Screening crystals of space group Pm for a given formation energy

We search 11 crystals of space group Pm for a formation energy of −0.956 eV/atom, within 0.030 eV/atom. Each candidate is calculated in turn with PBE in CP2K. The volume per atom of each candidate is known from earlier calculations. The values are listed below.

```
candidate      volume per atom (Å³)
Ti4NbRuC3N3                   10.17
ZrHf3Si2N2                    15.05
TaNb2CN2                      11.79
Sb2As2Te5Se                   31.49
AlGaIn4Sb6                    34.54
Cd3HgSe2S2                    28.36
Ge2SiN4                       12.06
Ti4Ni4PtSi2Ge                 13.90
ZrTi3Si3Ge                    16.06
Co2Pd2Si3Ge                   13.81
PtIr3Si3Ge                    15.05
```

Earlier results for crystals of space group Pm show that those with a larger volume per atom mostly have a higher formation energy. This guides the choice of candidate. The search begins with Co2Pd2Si3Ge, which gives a formation energy of −0.407 eV/atom. This lies above the target. We therefore try Ti4NbRuC3N3, whose volume per atom is smaller, at 10.17 Å³. Its result is −0.939 eV/atom. The crystal matches the target within the tolerance. The search ends.